# Searching crystals that contain lanthanum for a given band gap

Which of 11 crystals that contain lanthanum has a band gap of 1.9 eV, within 0.2 eV? The band gap was calculated for one candidate at a time with rSCAN in Quantum ESPRESSO 7.5. All calculations start from structures relaxed with PBEsol. The table below lists the mean atomic mass of each candidate, which is already known.

| candidate | structure | mean atomic mass (u) |
|---|---|---|
| LaZn | CsCl type | 102.1 |
| La2O3 | P-3m1 | 65.2 |
| LaS | rock salt | 85.5 |
| LaScTaNbO8 | I-4 | 48.8 |
| LaAlO3 | R-3c | 42.8 |
| KLaTi2O6 | Amm2 | 37.0 |
| La2ScAlO6 | I4/m | 44.6 |
| La2MnFeO6 | R-3 | 48.5 |
| La2SO2 | P-3m1 | 68.4 |
| La2CuAgSi2 | P-6m2 | 84.2 |
| LaScNb2O8 | I-4 | 41.5 |

In earlier results for crystals that contain lanthanum, crystals with a higher mean atomic mass have mostly shown a smaller band gap. This observation is used to choose among the candidates.

1. A first calculation on LaAlO3 yields 4.6 eV.
2. The next candidate is La2SO2, selected for its higher mean atomic mass of 68.4 u, since the previous value was too high. Its result is 3.4 eV.
3. The last two results define a straight line. It reaches the target at a mean atomic mass of about 100.4 u. Among those left, LaZn is closest, at 102.1 u, and gives 0.0 eV.
4. Linear estimate from the last two results: a mean atomic mass of about 83.3 u. The closest remaining candidate is La2CuAgSi2, at 84.2 u. It gives 0.0 eV.

With four runs completed, the search is closed without a result. The wanted crystal is expected to have a mean atomic mass somewhere between 68.4 u and 84.2 u, according to the results and the rule followed throughout, and no untried candidate meets this condition. The closest value was 3.4 eV, found for La2SO2.